The target was a minimum direct gap of 1.078 eV for Cd10Se9S (Cm), with a tolerance of 0.005 eV, and the setting to find was the shear strain between [010] and [100]. All runs used r2SCAN in the unnamed code. Before these runs, the structures had already been relaxed with PBEsol. The calculations could only be run at 0, +1.5, +3 and +4.5 %.

I started at 0 %, which gave 1.110 eV. The result from the first run, made at an end setting, was too high. Because no setting existed past that end, the search could only continue in one direction, and +3 % gave 1.045 eV. A straight line through the last two runs reached the target at about +1.5 %. The nearest available setting was +1.5 %, which gave 1.079 eV. The result was within the tolerance, which ended the search after three runs.